Goal: a band gap of 0.992 eV, within 0.030 eV, among 8 single layers. Method SCAN, program VASP, one crystal per run.

From earlier calculations, mean nearest-neighbour distance is already available for each candidate:

```
candidate,mean nearest-neighbour distance (Å)
ZrHfS4,2.5383
ZrHfS6,2.3284
BiSbTeSe2,2.9063
GaTe,2.5440
BiAsTeSe2,2.7996
ZrS3,2.3363
W3SeS5,2.4099
Bi2Sb2Te4SeS,2.9642
```

Earlier results for single layers show that a larger mean nearest-neighbour distance mostly goes with a smaller band gap. This guides the choice of candidates here.

First candidate: ZrHfS4. Band gap: 1.532 eV.

Above target. The next candidate, BiSbTeSe2, has a larger mean nearest-neighbour distance of 2.9063 Å and returns 0.981 eV.

Accepted as the crystal looked for. Total: two runs.